The task is to find the strain along [111] under uniaxial stress at which FeCo (CsCl type) has a uniaxial stress of -3.11 GPa, within 0.70 GPa. I use rSCAN in VASP 6.6.1 for the calculations. I can only run the calculations at -2, -1, +1 and +2 %, so the answer must be picked from these settings.

I begin with +1 %, which yields 3.27 GPa. With the value too high, I look at what we know: more stretching needs more tensile stress. This points me to -1 %, and that run gives -3.49 GPa.

This is within the tolerance of the target, so I stop here after two runs. If I interpolate between the runs, I expect exactly -3.11 GPa at about -0.89 %.